**Finding a crystal with a given minimum direct gap among sheets that contain selenium**

The aim is to find a crystal among 15 sheets that contain selenium whose minimum direct gap is 0.68 eV, accurate to 0.04 eV. Candidates are run one at a time with LDA in VASP 6.6.1. We already have the mean nearest-neighbour distances of all the candidates from earlier work:

```
candidate                      form  mean nearest-neighbour distance (Å)
HfSe2                      2 layers                                2.636
Sb2TeSe2    turned 180°, Se over Se                                2.848
ZrSe2                  single layer                                2.659
Zr3TeSeS4              single layer                                2.581
W2Se3S                 single layer                                2.451
GeSb2Te3Se             single layer                                2.881
In4TeSe2S              single layer                                2.600
SnSe2                      4 layers                                2.704
Bi2Te2Se       parallel, Te over Se                                2.993
As2Se3                 single layer                                2.506
PtSe2                  single layer                                2.488
Zr2HfSe6               single layer                                2.641
Hf2SnSe3S3             single layer                                2.537
In2Se3                 single layer                                2.579
WTeSe                  single layer                                2.582
```

Among sheets that contain selenium, a larger mean nearest-neighbour distance has mostly gone with a smaller minimum direct gap in earlier results. We use this to choose the next candidate. The first candidate is W2Se3S, and its minimum direct gap comes out as 1.71 eV. Since the value is too high, a crystal with a larger mean nearest-neighbour distance comes next. That is GeSb2Te3Se, at 2.881 Å, and it yields 0.45 eV. From a straight line through the last two results, the mean nearest-neighbour distance we want is about 2.803 Å. The nearest remaining candidate is Sb2TeSe2 (2.848 Å), giving 0.70 eV. With 0.70 eV, Sb2TeSe2 meets the target of 0.68 eV, after three runs in total.